### A search by Fermi velocity among crystals that contain zinc

Among 10 crystals that contain zinc, we look for one that reaches a Fermi velocity of 10.598 ×10⁵ m/s, within 0.400 ×10⁵ m/s, calculating each candidate with PBE in Elk. Before these calculations, the crystal structures were relaxed with PBEsol. Each candidate comes with a known mean atomic mass, as listed below:

| candidate | mean atomic mass (u) |
|---|---|
| ZnAg (CsCl type) | 87 |
| ZnCuO2 (R3m) | 40 |
| Zn2CdSn (F-43m) | 90 |
| ZnPd (P4/mmm) | 86 |
| Zn2HgSn (F-43m) | 113 |
| ZnNiCu2 (P4/mmm) | 63 |
| ZnAl2Pt (P-3m1) | 79 |
| LaZn (CsCl type) | 102 |
| ZnCuO2 (R-3m) | 40 |
| ZnCu (CsCl type) | 64 |

Among crystals that contain zinc, a higher mean atomic mass mostly goes with a higher Fermi velocity, as earlier results show. The search uses this to choose its candidates.

We begin with ZnCuO2 (R3m) and obtain 2.354 ×10⁵ m/s. This is too low, so the next candidate has a higher mean atomic mass: ZnPd, with 86 u. It gives 10.897 ×10⁵ m/s. That matches the target of 10.598 ×10⁵ m/s, and the search stops after two runs.